The task was to determine at which strain along [110] under uniaxial stress ZnSe (zinc blende) has a volume per atom of 22.99 Å³ to within 0.03 Å³. I answered it with Stillinger-Weber runs in LAMMPS. I can only run calculations at the following settings: 0, +1.5, +3 and +4.5 %.

I started at +4.5 % and obtained 23.16 Å³. The last value was too high. Because stretching a crystal usually gives it more volume, I chose +3 % for the next run, and it gave 23.04 Å³. I continued in the same direction to 0 %, since the previous step had not gone far enough. It gave 22.77 Å³. Since 0 % and +3 % bracket the target, I tried +1.5 %, between them, and got 22.91 Å³. I found no setting that gives 22.99 Å³ within the tolerance. The settings +1.5 % and +3 % are adjacent, and their results lie on either side of the target without reaching it. Of the two, +3 % comes closest with 23.04 Å³. Interpolating linearly, the target would be reached at about +2.4 %.